**Status of the search among crystals of four elements for a wanted formation energy**

This search covers 13 crystals of four elements. The target is a formation energy of -1.4968 eV/atom, with a tolerance of 0.1000 eV/atom, and I calculate the candidates singly with r2SCAN in VASP. Earlier calculations already provide the mean nearest-neighbour distance of each candidate. I list these values here.

```
candidate    structure  mean nearest-neighbour distance (Å)
HfTi2CN2          Imm2                                2.150
NbVPC              R3m                                2.223
SnPb3Se2S2        Pmm2                                2.860
Al3CuAs2Se2      P-4m2                                2.431
Zr3HfSe4S4          C2                                2.527
Mg6Te4SeS         C222                                2.649
SrCaNb2O6        Fm-3m                                2.175
MgCoPI            Pmm2                                2.431
YScGaN3           Imm2                                2.202
TaNbBiAs            Cm                                2.674
Ba4Zr5PbO15     P4/mmm                                2.269
TiTa2Nb3N6        P3m1                                2.210
BaHfSn2O7         Imma                                2.102
```

To choose the next candidate, I relied on earlier results for crystals of four elements: in these, a larger mean nearest-neighbour distance mostly comes with a higher formation energy. The first candidate is SnPb3Se2S2, with a formation energy of -0.5896 eV/atom. The value is above the target. I therefore chose Mg6Te4SeS, with its smaller mean nearest-neighbour distance of 2.649 Å, and got -1.1964 eV/atom. Drawing a straight line through the two latest results suggests a mean nearest-neighbour distance of roughly 2.545 Å. The closest remaining crystal is Zr3HfSe4S4, at 2.527 Å, which yields -1.5510 eV/atom. With this result, I have found the crystal I was looking for, after three runs.